The strain along [1-100] under uniaxial stress at which the density of ZnSnO3 (R3c) reaches 6.786 g/cm³, within 0.005 g/cm³, was determined by calculations with r2SCAN in the unnamed code. No runs can be made at settings other than 0, +1.5, +3 and +4.5 %.

A first run was made at 0 % and gave 6.857 g/cm³. The run so far gave a value that is too high, and stretching a crystal usually lowers its density. This points towards +3 %, which was run next and gave 6.788 g/cm³. The tolerance is met by this value, so the search was concluded.